Which of 13 crystals that contain tin has a minimum direct gap of 0.86 eV, within 0.10 eV? To find out, the minimum direct gap was calculated for one candidate after another with WC in GPAW. The geometries come from an earlier relaxation with PBEsol.

Below is a table of the candidates with their mean atomic mass, which is already known.

```
candidate  structure  mean atomic mass (u)
WSnS5             C2                    66
Ca2TiSnO6       P4mm                    34
Zn2GeSnO6         R3                    42
WSnO5         Pmc2_1                    55
Si3SnO8           C2                    28
SiGeSn2O8       Cmm2                    39
MgZnSn2O6         R3                    42
SnO2            Fddd                    50
SnO2          P3_221                    50
WSnO5             Pm                    55
Si2Sn          I-4m2                    58
Si3SnO8          R3m                    28
MgCdSn2P4        I-4                    62
```

In earlier results for crystals that contain tin, the mean atomic mass and the minimum direct gap mostly move in opposite directions, with a higher mean atomic mass going with a smaller minimum direct gap, and this guided the choice.

I began with Ca2TiSnO6, which gives 2.58 eV. The value is above the target, so the next candidate has a higher mean atomic mass. This is WSnO5 (Pmc2_1) (55 u), which gives 1.53 eV. Since the result is too high, I moved to MgCdSn2P4, whose mean atomic mass is higher at 62 u, and this gives 0.84 eV. The result is within the tolerance of the target, which means this is the crystal being looked for. The search took three runs.